Exercise: at which share of N replaced by C does the lattice parameter a of ScN (rock salt) reach 4.519 Å, within 0.002 Å? We answer this with calculations using PBE in VASP 6.6.1. Calculations are available only at 0, 6.25, 12.5 and 25 %.

At 25 %, the first calculation gives 4.559 Å. Step 2. The value from the first run is too high. That run used an end setting, so all remaining settings lie on one side of it. We take 6.25 % next. The result is 4.529 Å. A linear estimate from the last two runs gives about 0.0 %. The nearest available setting is 0 %. There we get 4.518 Å. The target of 4.519 Å is reached within the tolerance. The search ends after three runs.